This section asks one question. What strain along [110] under uniaxial stress gives Al2CoCu (P4/mmm) a volume per atom of 12.142 Å³, within 0.007 Å³? Runs with PBEsol in VASP 6.6.1 settle it. The available settings are 0, +0.8, +1.6 and +2.4 %. No others can be used.

We start at 0 %. The result is 12.056 Å³. A value that is too low calls for a change of setting. Since stretching a crystal usually gives it more volume, the change went toward +0.8 %. This gave 12.088 Å³. A straight line through the last two runs reaches the target at about +2.15 %. The nearest available setting is +2.4 %. It gives 12.159 Å³. The results at +0.8 % and +2.4 % lie on either side of the target. The next setting, +1.6 %, lies between them. It gives 12.123 Å³. Between the neighbouring settings +1.6 % and +2.4 %, the result passes the target of 12.142 Å³. Neither result is within the tolerance. The closest value is 12.159 Å³, from +2.4 %. A straight line between the two points meets the target at about +2.02 %.